This search looked for a crystal among 15 crystals of space group C2/m whose refractive index was 2.35 to within 0.04. Each candidate was calculated separately with PBEsol in VASP. The following values of band gap, one per candidate, came from earlier calculations.

| candidate | band gap (eV) |
|---|---|
| Ca2MgC3N6 | 3.574 |
| Sr2PtSO6 | 1.862 |
| HfGeO4 | 3.447 |
| Li5SbO5 | 3.077 |
| LuYO3 | 4.108 |
| Mg5ZnS6 | 1.809 |
| NaLi3C2O6 | 4.266 |
| Sc2C3N6 | 1.695 |
| CaMg2C3N6 | 3.729 |
| KNa2N9 | 4.096 |
| Sc2GaIn3N6 | 1.619 |
| ScAlO3 | 4.163 |
| YAl2Cu3O6 | 2.013 |
| V2Zn2O7 | 1.892 |
| MgAs2O6 | 2.420 |

The choice was guided by earlier results for crystals of space group C2/m: in most of them, a larger band gap came with a lower refractive index.

The search began with MgAs2O6, whose refractive index came out as 1.88.

To bring the value up toward the target, Sc2GaIn3N6 was taken next for its smaller band gap of 1.619 eV. The result was 3.09.

A straight line through the last two results gave about 2.109 eV for the band gap at the target. The candidate left closest to this was YAl2Cu3O6, at 2.013 eV, and it gave 2.37.

The tolerance was met with this crystal, and the search ended.